# Finding the right pressure for a chosen Fermi velocity in ScB2 (P6/mmm)

At what pressure does the Fermi velocity of ScB2 (P6/mmm) reach 6.045 ×10⁵ m/s, to within 0.007 ×10⁵ m/s? Calculations with PBE in GPAW answer the question. Any answer has to come from a short list, since runs are available at 0, 3, 6 and 12 GPa and nowhere in between.

Starting at 0 GPa, we obtain 5.969 ×10⁵ m/s. The search began at an extreme setting, and the result came out too low. That leaves settings on one side only. Trying 6 GPa next gives 6.049 ×10⁵ m/s. That lies within the tolerance, and no further runs are needed.